The question was which of 12 crystals of space group P4/nmm had an elastic constant C44 of 53.9 GPa, within 3.0 GPa. We calculated the elastic constant C44 one candidate at a time, with PBE in GPAW. Earlier calculations gave the volume per atom of each candidate. The table lists them.

```
candidate,volume per atom (Å³)
NaLiTe,25.4
SrAgSeCl,24.9
MnWAs,14.2
CsLiCl2,29.3
LiScCoH5,8.4
WO3,14.3
NaAgTe,26.1
WSiAs,15.7
ZrSiTe,22.8
CsLiBr2,34.7
BeInP,18.1
ZrSiS,17.1
```

Among crystals of space group P4/nmm, a larger volume per atom had mostly gone with a lower elastic constant C44 in earlier results. We used this to choose. The search began with BeInP, which gave 16.0 GPa. Too low. The next candidate needed a smaller volume per atom. MnWAs had 14.2 Å³ and gave 50.9 GPa. This was the one. It met the target of 53.9 GPa, and the search ended after two runs.